Which of 10 crystals that contain lanthanum has a formation energy of -0.362 eV/atom, to within 0.090 eV/atom? Each candidate is calculated in turn with MACE-MPA-0 in MACE 0.3.16.

The volume per atom of each candidate, known from earlier calculations, is listed below.

```
candidate    structure  volume per atom (Å³)
LaN          rock salt                18.619
LaMgNO          P4/mmm                15.033
LaZn2           P6/mmm                23.166
LaLuGa2O6       P4/mmm                11.475
LaSc2N3          P-3m1                13.579
LaAuSe2           Pnnm                28.845
La4ZrHf2O12        R-3                13.899
LaInRh2Sb         I4mm                22.607
LaYRu4P4          C2/m                16.471
La2GaInNi8       P-6m2                15.642
```

The choice is guided by earlier results for crystals that contain lanthanum: in these, the formation energy is mostly higher where the volume per atom is larger.

First, LaMgNO is calculated: -1.795 eV/atom. Since this lies below the target, the next candidate is LaInRh2Sb, with a larger volume per atom of 22.607 Å³. It gives -0.680 eV/atom. The last two results, joined by a straight line, reach the target at a volume per atom of approximately 24.767 Å³. The next candidate is therefore LaZn2 (23.166 Å³), giving -0.363 eV/atom. With this result the crystal sought has been found, and the search ends.